The task in this entry is to find the share of Te replaced by Se at which the static permittivity of MgGa2Te4 (I-4) comes to 10.0, with a tolerance of 0.1. I use PBEsol in the unnamed plane-wave code. The available settings are limited to 0, 25, 50, 75 and 100 %. No other settings can be run.

The run at 50 % comes first and gives 11.1. The value is above the target. A single run does not tell me the direction, so I try 75 % next and get 10.5. A straight line through the last two runs reaches the target at about 96 %. The nearest setting available is 100 %, which gives 9.8. The target of 10.0 lies between the results for 75 % and 100 %, which are neighbouring settings, but neither result is within the tolerance. The closest is 100 %, with 9.8. A straight line between the two results reaches the target at about 93 %.